**Identification of a crystal with a given band gap among crystals of space group Cm**

The target is a band gap of 4.212 eV, with a tolerance of 0.100 eV, and the candidates are 12 crystals of space group Cm. Their band gap is calculated individually with HSE06@PBE in GPAW. The structures used here are those obtained earlier by relaxation with PBE.

The candidates are listed below with their mean atomic mass, which is known beforehand.

\begin{tabular}{lr}
\hline
candidate & mean atomic mass (u) \\
\hline
Al3AsP2 & 36 \\
Mg3HgSe2S2 & 62 \\
Al4Ga4P7N & 39 \\
AlGa7N8 & 39 \\
Sn4Se5S3 & 80 \\
HfSi2GeO8 & 36 \\
Mg3ZnO4 & 25 \\
ZrTa2HgO8 & 65 \\
Si7Ge3 & 41 \\
SrCa3LiGaAs4 & 58 \\
HfGeSn2As4 & 99 \\
Al2Ga3Sb3AsP & 73 \\
\hline
\end{tabular}

Earlier results for crystals of space group Cm show that those with a higher mean atomic mass mostly have a smaller band gap. This guides the choice of the next candidate. Starting with Mg3HgSe2S2, one obtains 2.361 eV. The value lies below the target. Choosing a lower mean atomic mass, the next candidate is Al3AsP2 at 36 u, giving 2.194 eV. The rule of thumb fails for Al3AsP2, whose result moved away from the target. Factors other than the mean atomic mass evidently contribute, and further candidates are examined. Being below the target, the result points to a crystal with a lower mean atomic mass. For Mg3ZnO4, with 25 u, the calculation gives 4.208 eV. With this result the search among the crystals is complete, after three runs.